# Searching crystals of space group I-4 for a wanted band gap

This search covers 11 crystals of space group I-4. The target is a band gap of 1.6 eV, within 0.1 eV. We run r2SCAN in VASP 6.6.1 for one candidate at a time.

The table below shows the mean nearest-neighbour distance for each candidate. These values come from earlier calculations.

| candidate | mean nearest-neighbour distance (Å) |
|---|---|
| CdCu2GeTe4 | 2.6080 |
| Sc2CdO4 | 2.0182 |
| TiSnSe4 | 2.4269 |
| SiSnPb2Sb4 | 2.9270 |
| AlAg2BSe4 | 2.2653 |
| SiSnPb2P4 | 2.4531 |
| SiSnPb2As4 | 2.5488 |
| BaSrAgSbO6 | 2.1373 |
| ZnBeGeSnP4 | 2.2853 |
| ZnCdSn2Sb4 | 2.7233 |
| MgHgPb2As4 | 2.6512 |

This rule holds for crystals of space group I-4 in earlier results: if the mean nearest-neighbour distance is larger, the band gap is mostly smaller. It guides the search.

1. First we calculate Sc2CdO4. Its band gap is 3.3 eV.
2. Too high. We move to a larger mean nearest-neighbour distance and choose SiSnPb2P4, whose mean nearest-neighbour distance is 2.4531 Å. The result is 0.2 eV.
3. A straight line through the last two results reaches the target at a mean nearest-neighbour distance of about 2.2567 Å. The nearest remaining candidate is AlAg2BSe4, with 2.2653 Å. We get 1.8 eV.
4. From the last two points, a straight line suggests a mean nearest-neighbour distance near 2.2888 Å. We take ZnBeGeSnP4, which has 2.2853 Å. The result is 1.2 eV.

Result of the search: none. The wanted crystal should have a mean nearest-neighbour distance above 2.2653 Å and below 2.2853 Å. This follows from the search rule and the results so far. But no candidate we have not yet tried is in that range. The closest we got was 1.8 eV, for AlAg2BSe4.